Finding the share of Al replaced by In that gives Sc5Al3N8 (Cmm2) a wanted formation energy

At which share of Al replaced by In does the formation energy of Sc5Al3N8 (Cmm2) reach -1.9381 eV/atom, within 0.0300 eV/atom? We answer this with PET-MAD-S 1.6+D3(BJ) calculations in UPET 0.3.1. Keep in mind that runs can be done at 0, 33.3, 66.7 and 100 % and nowhere in between.

At 33.3 %, the first result is -1.7432 eV/atom.

The value is too high. With only one run we cannot yet tell which direction lowers it, so a second run follows at 0 %: -1.9458 eV/atom. That is close enough to the target of -1.9381 eV/atom, and we are done after two runs.